## The pressure at which In2Se3 (R3m) reaches a target density

We determine the pressure at which In2Se3 (R3m) has a density of 5.774 g/cm³. The tolerance is 0.010 g/cm³. Calculations use r2SCAN+D3(BJ) as implemented in VASP 6.6.1. Calculations are available only at 0, 0.5, 1 and 1.5 GPa.

We start at 1.5 GPa. This gives 5.838 g/cm³. The current result is too high. It is known that pressure raises the density. This points to 0.5 GPa, which yields 5.703 g/cm³.

Fitting a straight line to the last two points gives roughly 1.03 GPa. The nearest setting we can use is 1 GPa. It returns 5.771 g/cm³. With this result inside the tolerance, the search stops.

The runs described above are collected below in the order performed.

| pressure (GPa) | density (g/cm³) |
|---|---|
| 1.5 | 5.838 |
| 0.5 | 5.703 |
| 1 | 5.771 |